One of 9 crystals of space group P4mm is to be found whose net spin moment per atom is 1.45 μB, to within 0.05 μB. PBE calculations in VASP 6.6.1 treat one candidate at a time.

Table: density of states near the Fermi level for each candidate, from earlier calculations.

```
candidate,DOS within 0.2 eV of the Fermi level (states/eV per atom)
SrMn2Si2,0.574
ZrHfCo6B,0.683
TiGaCoNi,0.709
Al2CuPtRu2,0.589
MnFeCoNi,0.876
SrRu2PbO6,0.536
Mg2ZnCuO4,0.205
Fe2PdPt,0.763
MnFe4Co2Ni3,1.048
```

In earlier results for crystals of space group P4mm, densities of states near the Fermi level and net spin moments per atom mostly rise together. A higher density of states near the Fermi level thus suggests a larger net spin moment per atom. For ZrHfCo6B, the first candidate, the net spin moment per atom is 0.30 μB. The result is below the target. A higher density of states near the Fermi level is needed, so MnFe4Co2Ni3 (1.048 states/eV per atom) comes next and gives 1.46 μB. This matches the target of 1.45 μB, so this crystal is the one sought. The search ends after two runs.